### Screening crystals of space group P4/mmm by mean nearest-neighbour distance

Among 10 crystals of space group P4/mmm, which one reaches a mean nearest-neighbour distance of 1.91 Å, to within 0.03 Å? Candidates are calculated one by one with PBEsol in SIESTA 5.4.2.

Each candidate's mean atomic mass is already available and appears in the table below.

| candidate | mean atomic mass (u) |
|---|---|
| Ba2AlSbO6 | 52 |
| Be2PtRu | 79 |
| ZnGa2SiO6 | 33 |
| AuSn | 158 |
| Li5HfAs2N | 42 |
| ZnIn2SiO6 | 42 |
| Ti2TaRu3 | 97 |
| MnFePt6 | 160 |
| ZnAl2SiO6 | 24 |
| TaAlPb2O6 | 72 |

The choice is guided by earlier results for crystals of space group P4/mmm. In these, crystals with a higher mean atomic mass mostly also have a larger mean nearest-neighbour distance.

First candidate: Li5HfAs2N, with a mean nearest-neighbour distance of 2.25 Å.

Too high, so I pick ZnAl2SiO6, whose mean atomic mass is lower at 24 u. Its result is 1.91 Å.

ZnAl2SiO6 gives 1.91 Å and so meets the target of 1.91 Å. The search used two runs.